Question: at which biaxial strain in the (11-20) plane does the density of ZnCdTeSe (P3m1) reach 5.74 g/cm³, within 0.01 g/cm³? Answered by calculations with PET-OMAD-S in UPET 0.3.1. Restriction: the setting is limited to -1, 0, +1 and +2 %.

First run, at 0 %: 5.68 g/cm³. The value is too low. Given that stretching a crystal usually lowers its density, the appropriate next setting is −1 %. The run with −1 % gives 5.74 g/cm³. This is close enough to the target, and the search ends here after two runs.